Using GPAW at the PBE0@PBE level, we searched for the share of Te replaced by Se giving Cs2Te3 (Cmc2_1) a band gap of 1.595 eV, within 0.020 eV. The crystal structures had been relaxed beforehand with PBE. Calculations can only be run at the following settings: 0, 16.7, 66.7, 83.3 and 100 %.

We started at 66.7 %, which gives 2.058 eV. The value lies above the target, so a second point at 16.7 % was calculated to fix the direction. It gives 1.650 eV.

Right direction, not far enough: the run at 0 % yields 1.596 eV. Close enough to 1.595 eV, so the search is complete.